**Biaxial strain in the (0001) plane as a control on the mean nearest-neighbour distance of Cd2TeSe (R3m)**

For Cd2TeSe (R3m), the question is which biaxial strain in the (0001) plane yields a mean nearest-neighbour distance of 2.6548 Å within 0.0010 Å. Calculations with bond-order, carried out in LAMMPS 22 Jul 2025, provide the answer. No settings other than -3.6, -2.4, -1.2 and 0 % were considered in the runs.

We begin at −3.6 %, where the calculation yields 2.6397 Å.

The current value is too low, and the physics offers a clear guide here: stretching a crystal usually moves its atoms apart. Following this, the search turns to −1.2 %, where the value is 2.6542 Å. This meets the target of 2.6548 Å within the tolerance, which concludes the search after two runs.